## Searching crystals of space group Pm for a wanted formation energy

Which of these 15 crystals of space group Pm has a formation energy of -2.935 eV/atom, within 0.100 eV/atom? I answered this with vdW-DF-C09 calculations in SIESTA 5.4.2, one candidate after another. The candidates and their mean atomic masses, which are already known:

| candidate | mean atomic mass (u) |
|---|---|
| GaIn3SbN3 | 72 |
| TaNbO5 | 51 |
| Sr4Ca4GeSn3 | 78 |
| Si2Ge3SnN8 | 36 |
| GaSb3Te5Se | 115 |
| Si3Ge3N8 | 30 |
| TaNb2SbO10 | 46 |
| HfTi2WO8 | 49 |
| BaZrAl4SiGe3 | 58 |
| GaIn3SbAs3 | 95 |
| Ta3VO10 | 54 |
| Pd3Pt2IrGe3 | 124 |
| GaIn3SbP3 | 79 |
| InSb3Te5Se | 120 |
| SiGe5N8 | 36 |

Among crystals of space group Pm, a higher mean atomic mass has mostly gone with a higher formation energy in earlier results, so I let that guide which candidate to try.

I start with InSb3Te5Se, which gives -0.200 eV/atom. That is too high, so I take a crystal with a lower mean atomic mass: HfTi2WO8, with 49 u. It gives -3.098 eV/atom. Going by a straight line through the last two results, the target lies near a mean atomic mass of 53 u. The closest remaining candidate is Ta3VO10, at 54 u, which gives -2.878 eV/atom. I stopped here, since this crystal fits the target of -2.935 eV/atom.